This search looks for a density of 5.674 g/cm³, within 0.100 g/cm³, among 15 crystals of space group P2/m. Each candidate is calculated in turn, using rev-vdW-DF2 in VASP.

For all candidates, the mean atomic mass is known in advance:

```
candidate   mean atomic mass (u)
Pt2Se3S                    109.9
HfMoTe2Se2                 114.6
GeSnSb8S14                  67.3
ZrCrSe4                     76.5
PtMoS4                      69.9
WSnS4                       71.8
VMoCl4                      48.1
ReSnS4                      72.2
ReSnSe4                    103.5
ReSnTe4                    135.9
CoNiBr4                     72.9
Sb4Te5Se                   120.4
NbReTe2Se2                 115.4
TiPtSe4                     93.1
TaReSn2S8                   71.8
```

Earlier results for crystals of space group P2/m show that those with a higher mean atomic mass mostly have a higher density. This guides the choice.

We start with Sb4Te5Se. It gives 6.285 g/cm³. Above the target, so we move to a lower mean atomic mass. Pt2Se3S has 109.9 u and gives 9.053 g/cm³. Against the rule of thumb, Pt2Se3S moved away from the target. Other factors than mean atomic mass matter too. We go on. With the value too high, a candidate with a lower mean atomic mass follows. VMoCl4, whose mean atomic mass is 48.1 u, gives 4.189 g/cm³. The last two results give a linear estimate: a mean atomic mass of about 67.0 u. Of the candidates left, GeSnSb8S14 is closest, at 67.3 u. It gives 4.675 g/cm³. A straight line through the last two results puts the target at a mean atomic mass of about 106.8 u. Among those left, ReSnSe4 comes nearest (103.5 u). It gives 7.404 g/cm³. By a straight line through the last two points, the target lies at a mean atomic mass near 80.6 u. We pick ZrCrSe4, with 76.5 u. It gives 5.706 g/cm³. This crystal meets the target of 5.674 g/cm³. The search ends here.